Which pressure gives Mg2Cd2TeS3 (Pmmm) a mean nearest-neighbour distance of 2.692 Å, within 0.004 Å? Runs with CHGNet 0.3.0 in the chgnet package are carried out until this is settled. Runs are available at 0, 2, 4 and 8 GPa and at no other settings.

The run at 0 GPa serves as a starting point and gives 2.714 Å. The value obtained so far is too high. Since pressure usually brings the atoms closer together, the next run uses 2 GPa, which gives 2.692 Å. This result lies within the tolerance of the target, and the search ends here.